## Tuning the minimum direct gap of Sc2ZnSiO6 (I4/m) by pressure

Using VASP and LDA, a series of runs was performed on Sc2ZnSiO6 (I4/m) to locate the pressure at which its minimum direct gap equals 2.09 eV within 0.01 eV. The available settings are limited to 0, 2, 4 and 8 GPa.

Starting at 0 GPa, the calculation returns 2.15 eV. With the first run at the outermost setting and its value too high, only settings on the opposite side are left to consider. The next run, at 4 GPa, gives 2.09 eV. The tolerance is satisfied with this run, which concludes the search after two runs.